## Finding a match for a given effective electron mass in crystals that contain yttrium

This memo tracks a search over 11 crystals that contain yttrium. Target effective electron mass: 0.194 mₑ, within 0.030 mₑ. Runs use PBEsol in VASP 6.6.1, one crystal at a time. From earlier calculations, the minimum direct gap of every candidate is known. It is listed below.

```
candidate           minimum direct gap (eV)
LaY2ScO6 (P3m1)                         3.8
Y2Sc3In2N7 (R3m)                        1.3
Ba3Y2O5F2 (I4/mmm)                      3.8
Lu2YScO6 (R3)                           4.1
Y3ScO6 (P-3m1)                          3.3
Na2YTe2F (Cmmm)                         1.2
Y2AlGaP4 (Cm)                           1.1
YScH6O6 (P-6)                           4.0
Y2InN3 (Immm)                           1.6
LaY2Sc3O9 (Cm)                          3.4
YScInN3 (P3m1)                          2.0
```

Guide for the choice: among crystals that contain yttrium, a larger minimum direct gap has mostly come with a larger effective electron mass in earlier results. Y3ScO6 is calculated first and gives 0.475 mₑ. Above target. Next candidate: YScInN3, whose minimum direct gap is smaller at 2.0 eV. Result: 0.464 mₑ. Too high, so we look for a smaller minimum direct gap. Na2YTe2F has 1.2 eV. It gives 0.331 mₑ. The result is above target. We move to a smaller minimum direct gap and pick Y2AlGaP4 (1.1 eV). Result: 0.177 mₑ. This is the crystal that was looked for. The search ends after four runs.